# Density of WMoTe2Se2 (P3m1) as a function of pressure

At what pressure is the density of WMoTe2Se2 (P3m1) equal to 8.98 g/cm³, within 0.01 g/cm³? PBE+D3(BJ) calculations in GPAW give the answer. Runs are possible only at the following settings: 0, 0.5, 1 and 1.5 GPa.

At 0 GPa the result is 8.82 g/cm³. 0.5 GPa comes next, because pressure raises the density and the value so far is too low. It gives 8.91 g/cm³. The last two results, joined by a straight line, hit the target at about 0.89 GPa. A run at 1 GPa, the nearest setting, gives 8.99 g/cm³. The result lies within the tolerance, so no further run is needed.